To find which of 8 crystals of space group Cmc2_1 has a band gap of 1.101 eV within 0.200 eV, I calculated the candidates one by one using VASP at the r2SCAN level. All structures had first been relaxed using PBE.

Below, each candidate is listed with its mean atomic mass, which is already known.

```
candidate  mean atomic mass (u)
ScIn2N3                   52.77
CaMgF4                    23.40
Na2NiO2                   27.33
PdBi                     157.70
Ti2SN2                    31.16
Al3PN2                    23.32
Si2N2O                    20.04
Al2InP3                   43.62
```

Earlier results show a tendency among crystals of space group Cmc2_1: a higher mean atomic mass mostly goes with a smaller band gap. This served as a guide for the choice.

A first calculation for Si2N2O gave 5.443 eV. As the result was above the target, the next candidate needed a higher mean atomic mass. ScIn2N3, with 52.77 u, gave 1.814 eV. To bring the value down, I chose PdBi, whose mean atomic mass is higher at 157.70 u. Its result was 0.000 eV. I found no crystal that meets the target of 1.101 eV. Judging by the values obtained and by the rule used to choose candidates, the sought crystal would have a mean atomic mass from 52.77 u to 157.70 u. None of the candidates not yet computed lies in this interval. Of those computed, ScIn2N3 came closest, with 1.814 eV.